We searched for the share of P replaced by Sb that brought the band gap of AlInAsP (P3m1) to 0.564 eV, within 0.040 eV, using HSE06 calculations in VASP. All structures used here had first been relaxed with PBE. The available settings were 0, 33.3, 66.7 and 100 %, and no runs were made at other values.

Starting at 33.3 %, the calculation returned 1.385 eV. This came out too high, but one run alone did not show the direction, so a second run followed at 66.7 %, giving 1.051 eV. The change was in the right direction but too small, so we went on to 100 % and obtained 0.543 eV. This was within the tolerance, and the search ended there. An interpolation between the runs gave about 98.6 % as the setting for exactly 0.564 eV.